I was looking for one among 15 crystals that contain selenium with an effective hole mass of 0.75 mₑ, to within 0.02 mₑ. Each candidate was calculated in turn in VASP using r2SCAN. The structures were not relaxed in these runs, as that had already been done with PBE.

For each candidate, the band gap from earlier calculations is shown in the table.

| candidate | band gap (eV) |
|---|---|
| Cd2Hg2SeS3 (Pmm2) | 0.30 |
| Sn2Pb3SeS4 (Cm) | 0.30 |
| LuTa2BiSe8 (Cm) | 0.71 |
| Mg4TeSe3 (R3m) | 2.12 |
| NbTl3Se4 (I-43m) | 2.37 |
| Zr2HfTiSe8 (P-4m2) | 0.37 |
| Cd10TeSe8S (C222) | 0.96 |
| Cd6TeSe2S3 (P31m) | 0.95 |
| Zn3CdSe4 (Amm2) | 1.36 |
| Cd5TeSe4 (I-4m2) | 0.82 |
| Mg2Cd2Te3Se (Amm2) | 1.62 |
| ScBiSeO2 (Cmcm) | 1.30 |
| CaTiSeO2 (P3m1) | 0.89 |
| Mg3Cd3SeS5 (P3m1) | 2.11 |
| Cd8TeSe7 (P3m1) | 0.93 |

For crystals that contain selenium, a larger band gap had mostly gone with a larger effective hole mass in earlier results. I chose candidates with that in mind. First I calculated Mg4TeSe3. Its effective hole mass was 0.54 mₑ. The result was below the target, so the next candidate needed a larger band gap. I chose NbTl3Se4 (2.37 eV), which gave 0.74 mₑ. That matched the target of 0.75 mₑ within the tolerance, which made this crystal the answer.